The task is to pick from 16 crystals that contain oxygen the one whose mean nearest-neighbour distance comes within 0.04 Å of 1.60 Å. Calculations with WC in Quantum ESPRESSO 7.5 are run for one candidate at a time. Each candidate is listed below together with its mean atomic mass, which is known beforehand.

```
candidate         structure  mean atomic mass (u)
HfO2               P4_2/mnm                    70
NaCNO                   R3m                    16
YAlO3      cubic perovskite                    33
Cd3SeO2               P-3m1                    75
AgNO3                   R3m                    34
SiO2                 P6_222                    20
CoO                P4_2/mmc                    37
SiO2               P4_12_12                    20
CoAgO2                 R-3m                    50
Na4WMoO8              F-43m                    36
TiSnO3     cubic perovskite                    43
BaPbO3     cubic perovskite                    79
Al2MoO6            P4_2/mnm                    27
WMoO6                  P4mm                    47
ZrNbPb2O6            P4/mmm                    69
Ca3SeO2               P-3m1                    39
```

For crystals that contain oxygen, earlier results indicate that mean atomic mass and mean nearest-neighbour distance mostly rise together: those with a higher mean atomic mass tend to have a larger mean nearest-neighbour distance. We let this steer the search.

First we calculate Al2MoO6 and obtain a mean nearest-neighbour distance of 1.89 Å.

We are above the target and therefore move to a lower mean atomic mass. For NaCNO, at 16 u, we find 1.52 Å.

Since the result is too low, we choose SiO2 (P6_222), whose mean atomic mass of 20 u is higher. The calculation gives 1.62 Å.

SiO2 (P6_222) meets the target with 1.62 Å, after three runs.